### Searching among crystals of space group I4/mmm that contain platinum for a wanted elastic constant C13

Among 11 crystals of space group I4/mmm that contain platinum, one with an elastic constant C13 of 148.92 GPa is wanted. Results within 3.00 GPa count as a match. The elastic constant C13 comes from MACE-MPA-0 calculations in MACE 0.3.16, done for one candidate after another.

We begin with known values. The following table gives the mean nearest-neighbour distance of each candidate from earlier calculations.

\begin{tabular}{lr}
\hline
candidate & mean nearest-neighbour distance (Å) \\
\hline
NiCu2Pt & 2.61 \\
Co2Pt3Si10 & 2.39 \\
TaPt2 & 2.76 \\
AgPt2BiO4 & 2.07 \\
ZrCo2Pt2 & 2.59 \\
Au8Pt & 2.91 \\
Fe12PdPt3 & 2.63 \\
Pt3Re & 2.77 \\
Na2PtH4 & 1.91 \\
LiPt8 & 2.72 \\
Fe2NiPt & 2.63 \\
\hline
\end{tabular}

We use a trend to guide the search. For crystals of space group I4/mmm that contain platinum, earlier results link a larger mean nearest-neighbour distance to a higher elastic constant C13 in most cases.

1. I started with Co2Pt3Si10. The calculation gives 138.28 GPa.
2. The last result is below the target. So I looked for a larger mean nearest-neighbour distance. NiCu2Pt has a mean nearest-neighbour distance of 2.61 Å and gives 144.33 GPa.
3. The last two results define a straight line. On this line, the target lies at a mean nearest-neighbour distance of about 2.78 Å. The next candidate is Pt3Re, with 2.77 Å. It gives 262.15 GPa.
4. The value lies above the target. A crystal with a smaller mean nearest-neighbour distance is therefore next. This is Fe12PdPt3, at 2.63 Å. The result is 149.58 GPa.

The target of 148.92 GPa is met within the tolerance. The search over crystals took four runs.